Which of the crystals that contain gallium has the wanted band gap

Question: which of 12 crystals that contain gallium has a band gap of 1.7 eV, within 0.1 eV? We calculate the band gap one candidate at a time, using rSCAN in GPAW 26.7.0. The geometries come from an earlier relaxation with r2SCAN.

For all candidates, the mean atomic mass is known in advance:

```
candidate          mean atomic mass (u)
Ga2InSbAsP (Cm)                      80
ScAl2Ga2InN6 (Cm)                    36
Ga3AsPN (Imm2)                       55
Al6GaAs6P (Cm)                       51
GaIn2AsP2 (P3m1)                     73
BaGaGeH (P3m1)                       70
GaAlAs2 (Pmc2_1)                     62
Al2GaAsP2 (P3m1)                     43
Al2GaInSb4 (P3m1)                    91
ScAlGa2O6 (R3)                       31
Al3GaSb4 (P-43m)                     80
ScAl2GaSe6 (R3)                      64
```

Earlier results for crystals that contain gallium show a trend. Those with a higher mean atomic mass mostly have a smaller band gap. We use this to guide the choice.

The search begins with Ga3AsPN, which gives 0.2 eV. Since the value is too low, we look for a lower mean atomic mass. ScAlGa2O6 has 31 u. It gives 4.4 eV. A straight line through the last two results puts the target at a mean atomic mass of about 46 u. Of the remaining candidates, Al2GaAsP2 comes nearest (43 u). It gives 1.7 eV. This crystal matches the target within the tolerance. The search is done.